Which of 10 crystals of space group Fm-3m has a longitudinal speed of sound of 6.34 km/s, within 0.20 km/s? Candidates are calculated one by one with PET-OMat-S in UPET.

The mean nearest-neighbour distance of every candidate is known from earlier calculations and listed below.

```
candidate   mean nearest-neighbour distance (Å)
Sr2TaGaO6                                  2.16
Cu6Br3N                                    2.23
Sr2GaSbO6                                  2.16
Cs2PtCl6                                   2.66
K2CuPbBr6                                  2.89
Ba2LaFeO6                                  2.18
Cs2CuPbBr6                                 2.92
K2ReCl6                                    2.64
KBaTa2O6                                   2.21
Rb2CuPbBr6                                 2.90
```

The choice rests on earlier results for crystals of space group Fm-3m. There, the longitudinal speed of sound is mostly lower where the mean nearest-neighbour distance is larger. The first candidate is Sr2GaSbO6. Its longitudinal speed of sound comes out as 6.58 km/s. Above target, so KBaTa2O6 is chosen for its larger mean nearest-neighbour distance of 2.21 Å. It yields 6.41 km/s. That matches 6.34 km/s within the tolerance, so this is the crystal.